Target density of states near the Fermi level for RhW (Pmma): search over thickness of a film with (100) faces

At which thickness of a film with (100) faces does the density of states near the Fermi level of RhW (Pmma) come to 0.95 states/eV per atom, within 0.01 states/eV per atom? Calculations with r2SCAN in GPAW are used to answer this. Runs can be performed at 6.6, 8.8, 11 and 13.2 Å, and at no other setting.

A first calculation at 8.8 Å gives 0.80 states/eV per atom. The value is too low. One run does not indicate the direction, so a second run follows at 11 Å, giving 0.77 states/eV per atom.

The direction of the last step was wrong. Reversing it, the next run at 6.6 Å gives 0.95 states/eV per atom. The result agrees with the target of 0.95 states/eV per atom within the tolerance, so no further runs were made.